# Locating a specified elastic constant C11 among crystals of space group P-3m1 that contain iodine

Among 9 crystals of space group P-3m1 that contain iodine, one with an elastic constant C11 of 234.52 GPa, within 3.00 GPa, is sought. Calculations use PBEsol in VASP, one candidate per run.

Known formation energies of the candidates, from earlier calculations, are as follows.

<table>
<tr><th>candidate</th><th>formation energy (eV/atom)</th></tr>
<tr><td>Na2AgI3</td><td>-1.0299</td></tr>
<tr><td>Li2CuI3</td><td>-0.9278</td></tr>
<tr><td>Rb2AgI3</td><td>-1.1433</td></tr>
<tr><td>Cs2NaI3</td><td>-1.5764</td></tr>
<tr><td>Y3Si2I</td><td>-0.8991</td></tr>
<tr><td>K2AgI3</td><td>-1.1445</td></tr>
<tr><td>Li6I3N</td><td>-0.9668</td></tr>
<tr><td>KTlI2</td><td>-1.1610</td></tr>
<tr><td>Sc3C2I</td><td>-0.7878</td></tr>
</table>

Earlier results for crystals of space group P-3m1 that contain iodine show that a higher formation energy mostly goes with a higher elastic constant C11. This guides the choice among crystals of space group P-3m1 that contain iodine. The search starts with Y3Si2I, which gives 83.81 GPa. The result is below the target, so the next candidate has a higher formation energy: Sc3C2I, at -0.7878 eV/atom. It gives 235.91 GPa. This crystal satisfies the requirement, so no further candidates are checked. Total: two runs.